The question addressed here is which pressure yields a minimum direct gap of 0.60 eV for ScAlN2 (P4/mmm), within 0.01 eV. It is answered by PBEsol calculations in GPAW. Runs can be carried out at 0, 3, 6 and 9 GPa and at no other settings.

The search is started at 6 GPa, which yields 0.54 eV. As the value is too low and one run gives no indication of the direction to take, the calculation is repeated at 3 GPa, yielding 0.57 eV. The straight line through the two latest values crosses the target at roughly 0.0 GPa. Accordingly, 0 GPa is chosen as the nearest available setting, and 0.60 eV is obtained. The result therefore agrees with the target of 0.60 eV within the tolerance, so no further runs were made. In total, three runs were required.

A complete list of the runs, arranged in the sequence in which they were carried out, is given in the table below.

| pressure (GPa) | minimum direct gap (eV) |
|---|---|
| 6 | 0.54 |
| 3 | 0.57 |
| 0 | 0.60 |